## Biaxial strain in the (0001) plane as a means of setting the in-plane stress of TaNb5N6 (P-62m)

The following runs, performed with revPBE in SIESTA, seek the biaxial strain in the (0001) plane that brings the in-plane stress of TaNb5N6 (P-62m) to 9.83 GPa, with a tolerance of 1.00 GPa. Calculations are available only at the following settings: -1.6, -0.8, +0.8 and +1.6 %.

At -1.6 %, the initial calculation yields -12.10 GPa. So far the result is too low. It is known that more stretching needs more tensile stress. The search therefore moves to +0.8 %, which yields 5.29 GPa. From the last two runs, a linear estimate puts the target at about +1.43 %. Of the settings available, +1.6 % lies closest, and there the result is 10.22 GPa. This lies within the tolerance around the target of 9.83 GPa, and the search ends after three runs.